At what biaxial strain in the (001) plane does NiWO4 (P2/c) reach a band gap of 2.981 eV, within 0.010 eV? To find out, I run calculations with mBJ in VASP 6.6.1. The structures used here come from earlier relaxations with r2SCAN. The setup allows runs at -1.5, -0.75, 0, +0.75 and +1.5 %, with no settings in between or beyond these.

The first run, at 0 %, gives 2.864 eV. Too low so far. Since a single run gives no direction, a second one follows at -1.5 %, with 2.684 eV. Linearly, the last two runs point to about +0.98 %. The run at +0.75 %, as close as the settings allow, gives 2.954 eV. Still short of the target in the same direction. The run at +1.5 % gives 3.026 eV. No setting reaches the target of 2.981 eV within the tolerance. The neighbouring settings +0.75 % and +1.5 % give results on either side of it, but neither is close enough. The closest is +0.75 %, with 2.954 eV. A straight line between the two results reaches the target at about +1.03 %.